For KYMgN2 (P-4m2) I look for the pressure that brings the lattice parameter a to 4.1301 Å, give or take 0.0040 Å, using TPSS in VASP 6.6.1. My calculations are restricted to 0, 1, 2, 3 and 4 GPa, so the answer has to come from those runs.

Run 1, at 2 GPa, gives 4.1100 Å. Pressure usually shortens the lattice parameters. With the current value too low, that points me to 1 GPa, and the run there gives 4.1297 Å. That is within the tolerance, so I stop here after two runs.